Which of 10 crystals that contain lithium has a density of 6.702 g/cm³, within 0.100 g/cm³? To answer this, we calculated the density of the candidates one at a time, with r2SCAN+rVV10 in the unnamed code. For each candidate we already had the mean atomic mass, as shown in the following table.

| candidate | mean atomic mass (u) |
|---|---|
| LiCu2P2 (I4/mmm) | 39.20 |
| Li2ReCl6 (R-3) | 45.87 |
| Li2BiSbO6 (R3) | 44.06 |
| LiOsO3 (R-3c) | 49.03 |
| NaLi2Sc3N3Cl3 (Cm) | 26.68 |
| Li2TaNbO6 (C2) | 38.37 |
| LiTaO3 (Cmcm) | 47.18 |
| Sr2LiReO6 (Fm-3m) | 46.44 |
| LiGaCo2O4 (C2/m) | 32.32 |
| LiGaS2 (I-42d) | 35.20 |

The selection was guided by the trend seen earlier for crystals that contain lithium, in which a higher mean atomic mass mostly comes with a higher density.

Our starting point was Li2ReCl6, for which the calculation gave 3.607 g/cm³. That was lower than wanted, so the search continued with LiTaO3, which has a higher mean atomic mass at 47.18 u. Its result was 5.678 g/cm³. This is too low, so we turned next to a crystal with a higher mean atomic mass, namely LiOsO3, whose mean atomic mass is 49.03 u. It gave 8.408 g/cm³. Taken together, the results so far and the rule that guided the search place the wanted crystal at a mean atomic mass between 47.18 u and 49.03 u, yet none of the untried candidates falls in that range, so the search ends here without a match. The closest result was that of LiTaO3, at 5.678 g/cm³.